# Search for a target minimum direct gap among crystals that contain sulfur

Which of 16 crystals that contain sulfur has a minimum direct gap of 1.300 eV, within 0.070 eV? The minimum direct gap is calculated for one candidate at a time with mBJ in VASP. Before these calculations, the structures were relaxed with r2SCAN. The candidates, with their known mean atomic mass:

| candidate | structure | mean atomic mass (u) |
|---|---|---|
| ZnCd5S6 | C2/m | 68.3 |
| MgPb4Se2S3 | Cm | 110.7 |
| Be4CdS5 | R3m | 30.9 |
| CuAgS | Cmcm | 67.8 |
| Pb3Se2S | C2/m | 135.3 |
| Pb2SeS | C2/m | 131.4 |
| MgAlInTe2S2 | C2 | 69.3 |
| In4Te5S | Cm | 112.9 |
| BeAg2SnS4 | I-4 | 59.0 |
| Cd4SeS3 | Pm | 78.1 |
| Hg5Se2S3 | Cm | 125.7 |
| Ag6AsPS6 | R3 | 67.5 |
| TiSn3S8 | R-3m | 55.0 |
| Cd8SeS7 | P2/m | 75.2 |
| Pb8Se5S3 | C2/m | 134.3 |
| MgSnS3 | Cm | 47.8 |

In earlier results for crystals that contain sulfur, those with a higher mean atomic mass mostly showed a smaller minimum direct gap. Candidates are chosen with this in mind.

The first candidate, Pb2SeS, gives a minimum direct gap of 1.085 eV. Too low, so the search turns to a lower mean atomic mass, choosing In4Te5S (112.9 u), which gives 1.244 eV. This crystal is therefore the one sought, and the search ends.